PBE calculations in VASP 6.6.1 locate the strain along [100] under uniaxial stress that gives TiWO4 (Cmmm) a density of 7.47 g/cm³, within 0.01 g/cm³. We can run calculations only at -3, -2, -1 and 0 %.

The search begins at 0 %, which gives 7.38 g/cm³. The current result is too low, and stretching a crystal usually lowers its density. The search therefore tries -1 % next and obtains 7.42 g/cm³. A straight line through the last two runs reaches the target at about -2.2 %. The nearest available setting is -2 %, which gives 7.47 g/cm³. That result meets the tolerance, and the search ends after three runs.